Tuning the volume per atom of Si2Ge2SnC (P3m1) through the biaxial strain in the (0001) plane

To find the biaxial strain in the (0001) plane that gives Si2Ge2SnC (P3m1) a volume per atom of 19.8 Å³ (within 0.1 Å³), I ran the unnamed code with r2SCAN+SOC at several settings. The calculations can only be done at -2, -1, 0, +1 and +2 %, so those are the values to pick from.

I started at 0 %. That gave 19.5 Å³.

So far the value is too low. Since stretching a crystal usually gives it more volume, the next setting should be +1 %. It gives 19.8 Å³. So +1 % does it, with 19.8 Å³. In total I needed two runs.